Calculations with vdW-DF3-opt1 in Quantum ESPRESSO 7.5 are used, one candidate at a time, to find which of 12 crystals that contain oxygen has an effective electron mass of 0.74 mₑ to within 0.02 mₑ. For each candidate, the band gap is already known from earlier calculations and is given in the following table.

```json
[
  {"candidate": "WO3", "structure": "P4/ncc", "band gap (eV)": 1.119},
  {"candidate": "Ba3ZrSn2O9", "structure": "P-3m1", "band gap (eV)": 2.598},
  {"candidate": "SrPtTeO6", "structure": "P312", "band gap (eV)": 2.029},
  {"candidate": "HfO2", "structure": "Pbca", "band gap (eV)": 4.360},
  {"candidate": "ScGaIn2O6", "structure": "P-6m2", "band gap (eV)": 1.796},
  {"candidate": "BaSrZr2O6", "structure": "I-42m", "band gap (eV)": 3.562},
  {"candidate": "Nb2O5", "structure": "C2/m", "band gap (eV)": 2.151},
  {"candidate": "Ba3HfSn2O9", "structure": "P-3m1", "band gap (eV)": 2.427},
  {"candidate": "BaSrTl4O4", "structure": "P2/m", "band gap (eV)": 1.381},
  {"candidate": "SnO2", "structure": "Pbca", "band gap (eV)": 1.112},
  {"candidate": "GeO2", "structure": "Pbca", "band gap (eV)": 1.802},
  {"candidate": "AlGaIn2O6", "structure": "P-6m2", "band gap (eV)": 1.757}
]
```

For crystals that contain oxygen, earlier results indicate that a larger band gap usually comes with a larger effective electron mass. The search uses this as a guide. With Ba3HfSn2O9 as the first candidate, the result is 0.29 mₑ. To bring the value up, the next candidate is HfO2, whose band gap is larger at 4.360 eV. The result is 0.92 mₑ. According to a linear estimate from the last two results, the target lies at a band gap of about 3.808 eV. Among those left, BaSrZr2O6 is nearest (3.562 eV) and gives 0.74 mₑ. Since the result is close enough to the target of 0.74 mₑ, this is the crystal sought, found after three runs.